Using VASP 6.6.1 with rev-vdW-DF2, we search for the biaxial strain in the (010) plane at which the volume per atom of WMo3S8 (Pmm2) equals 18.76 Å³, allowing 0.04 Å³. Runs can be performed at 0, +1, +2 and +3 %, but not at any intermediate setting.

A first run at 0 % gives 17.88 Å³.

So far the value is too low. We know that stretching a crystal usually gives it more volume, so the search continues with +2 % and obtains 18.45 Å³.

A straight line through the last two runs reaches the target at about +3.1 %. The nearest available setting, +3 %, gives 18.74 Å³.

This lies within the tolerance, which completes the search.